# AlP (zinc blende): the pressure that gives a chosen Debye temperature

The question here is the pressure at which the Debye temperature of AlP (zinc blende) comes to 533.27 K, within 0.40 K. It is answered by calculations with PBEsol in VASP 6.6.1. Calculations can be done at 0, 1.5, 3 and 6 GPa and at no other setting.

The first value, obtained at 0 GPa, is 534.74 K.

A value that is too high at the outermost setting leaves a single direction open. The search therefore continues with 1.5 GPa and obtains 533.37 K.

This is within the tolerance, and the search ends.